Looking for a density of states near the Fermi level of 0.236 states/eV per atom within 0.020 states/eV per atom among 12 crystals of space group Cmcm, calculating one candidate at a time with SCAN in VASP. The structures used here were relaxed with r2SCAN first. For guidance, the mean atomic mass of each candidate, already known:

| candidate | mean atomic mass (u) |
|---|---|
| AlRe3 | 146.40 |
| Li2Ga | 27.87 |
| LaPt | 167.00 |
| LaAu | 167.94 |
| GaRe3 | 157.09 |
| Re3C | 142.66 |
| SrBi | 148.30 |
| Re3B | 142.36 |
| SrPb | 147.41 |
| AlMoB | 44.58 |
| V3GeN | 47.89 |
| MnCu2Sn | 75.19 |

The choice is guided by earlier results for crystals of space group Cmcm, where a higher mean atomic mass mostly came with a higher density of states near the Fermi level.

Starting with SrBi: 0.742 states/eV per atom. Too high, so we chose Li2Ga, with a lower mean atomic mass of 27.87 u. It gives 0.227 states/eV per atom. This is the crystal we were looking for, found after two runs.